The question is at which biaxial strain in the (001) plane the density of states near the Fermi level of Ca2FeCuO4 (P4/mmm) reaches 0.22 states/eV per atom, within 0.01 states/eV per atom. It is answered by RPBE calculations in SIESTA. All structures had been relaxed beforehand, with PBEsol. No settings other than 0, +1.2, +2.4 and +3.6 % are accessible for the runs.

At 0 %, a value of 0.33 states/eV per atom is found in the first run. Too high a value was returned by the first run, made at an extreme setting. This left settings on a single side, of which +1.2 % was taken next. It gave 0.30 states/eV per atom. The last two runs are joined by a straight line, which meets the target at about +4.4 %. The nearest setting, +3.6 %, gives 0.22 states/eV per atom. Since the tolerance is satisfied, the search stops at this point, after three runs.